**NbPCl (P-6m2): reaching a target lattice parameter c by varying the pressure**

Which pressure gives NbPCl (P-6m2) a lattice parameter c of 23.492 Å? A result within 0.050 Å counts as a hit. Runs are made with PBE+D3(BJ) in VASP. Only a fixed set of settings is available. These are 0, 1.5, 3 and 6 GPa.

The first setting tried is 6 GPa. It yields 23.124 Å. The result so far is too low. We know that pressure usually shortens the lattice parameters. So the next run uses 1.5 GPa. It gives 23.762 Å. A straight line through the last two runs reaches the target at about 3.4 GPa. The nearest available setting is 3 GPa. It gives 23.510 Å. This value is close enough to the target. No further runs are needed.